For TaNbN2 (P3m1), the question is which pressure yields a lattice parameter a of 3.131 Å within 0.005 Å. Calculations with PET-OMat-S, carried out in UPET, provide the answer. It should be kept in mind that the calculations were restricted to 0, 5, 10 and 20 GPa.

The search opens with a run at 0 GPa, which gives 3.194 Å. The current value is too high, and the physics offers a clear guide here: pressure usually shortens the lattice parameters. Following this, the search turns to 10 GPa, where the value is 3.132 Å. With the result now inside the tolerance, the search ends. It required two runs in all.